Screening of crystals of four elements for a prescribed formation energy

The question is which of 9 crystals of four elements has a formation energy equal to -3.5244 eV/atom to within 0.1000 eV/atom. Candidates are calculated one after another with LDA, using VASP. The candidates and their volume per atom, as obtained in earlier calculations:

| candidate | volume per atom (Å³) |
|---|---|
| Na2Ta2S5O (I4/mmm) | 19.6 |
| Al3InSb3N (R3m) | 23.8 |
| SrHf2PbO6 (P4/mmm) | 13.5 |
| Rb2In2Br3F3 (R3m) | 24.9 |
| K2CdSe2O6 (R-3m) | 15.3 |
| GaInAsN (P3m1) | 18.0 |
| AlGaSbP (Pm) | 23.7 |
| Hg8Te4SeS3 (P3m1) | 29.6 |
| BaSrTi2O6 (R3m) | 12.0 |

The choice is guided by earlier results for crystals of four elements: in these, the formation energy is mostly higher where the volume per atom is larger.

1. Candidate 1: Na2Ta2S5O. Calculated formation energy: -1.2618 eV/atom.
2. Above target. Selecting a smaller volume per atom: BaSrTi2O6, volume per atom 12.0 Å³, result -3.5556 eV/atom.

This crystal meets the criterion, which concludes the search.